Finding the biaxial strain in the (11-20) plane that gives InTlP2 (R3m) the wanted maximum zone-centre phonon frequency without LO shift

Here's a search for the biaxial strain in the (11-20) plane at which InTlP2 (R3m) has a maximum zone-centre phonon frequency without LO shift of 314.9 cm⁻¹ (tolerance 0.8 cm⁻¹). All runs are MACE-MPA-0+D3(BJ), done in MACE. For reference, the setup only allows runs at -2, -1, 0, +1 and +2 %.

At 0 %, the first calculation comes out at 320.5 cm⁻¹.

That's too high, and from one run there's no telling which way to go, so the second run is at −1 %. It gives 324.1 cm⁻¹.

The linear estimate from the last two runs is about +1.6 %. I used the nearest available setting, +2 %, and got 312.5 cm⁻¹.

From the last two runs, a linear estimate gives about +1.4 %. The next run is at +1 %, the closest setting available, and it gives 316.6 cm⁻¹.

That's where the search stops, with no setting inside the tolerance. The target, 314.9 cm⁻¹, lies between what +1 % and +2 % give, and those two are neighbours. +1 % is the closer of the pair at 316.6 cm⁻¹, and linear interpolation puts the crossing near +1.4 %.

Here are all the runs described above, in the order I ran them:

```
strain (%)  max. phonon at Γ, no LO shift (cm⁻¹)
0                                          320.5
−1                                         324.1
2                                          312.5
1                                          316.6
```